The question is at which pressure the density of HgH4C3I2N (P-1) reaches 5.805 g/cm³, within 0.070 g/cm³, and r2SCAN+D3(BJ) calculations in the unnamed code are used to find it. The calculations can only be done at 0, 2, 4 and 8 GPa, not at values in between.

At 0 GPa, the first result is 4.334 g/cm³. At this point the result is too low. We know that pressure raises the density, so the search moves to 2 GPa, and that run gives 4.932 g/cm³. A straight line through the last two runs reaches the target at about 4.9 GPa. The nearest available setting is 4 GPa, which gives 5.291 g/cm³. Drawing a straight line through the two most recent points puts the target near 6.9 GPa, so the next run is at 8 GPa, the closest setting available, and it yields 5.800 g/cm³. The result is within the tolerance, which ends the search after four runs.